### The biaxial strain in the (001) plane at which LuAlGa2O6 (Cm) reaches a desired density

To find where the density of LuAlGa2O6 (Cm) comes to 6.070 g/cm³, within 0.030 g/cm³, we vary the biaxial strain in the (001) plane and calculate each setting with PBE in Quantum ESPRESSO. We can compute the crystal only at -3, -1.5, 0, +1.5 and +3 %.

The search opens at 0 % with a result of 6.222 g/cm³. The current value is too high. It is known that stretching a crystal usually lowers its density, so the search shifts to +3 % and finds 5.954 g/cm³. Drawing a straight line through the two latest points puts the target near +1.7 %. At +1.5 %, the nearest setting we can use, the value is 6.088 g/cm³. This one is within the tolerance, and the search finishes.